# The biaxial strain in the (110) plane at which Fe2CoGe (F-43m) attains a given strain normal to the plane

For Fe2CoGe (F-43m), the aim is a strain normal to the plane of 1.51 %, within 0.20 %, by adjusting the biaxial strain in the (110) plane. Each run is calculated with MACE-MPA-0 in MACE. No settings other than -2, -1, +1 and +2 % were accessible to the calculations.

Starting at −1 %, the result is 0.80 %. The result is too low, and because a crystal that is stretched in a plane usually gets thinner across it, the search moves to −2 %, where the value is 1.60 %.

This is close enough to the target, and two runs suffice. By interpolation between the runs, the setting for exactly 1.51 % is about −1.89 %.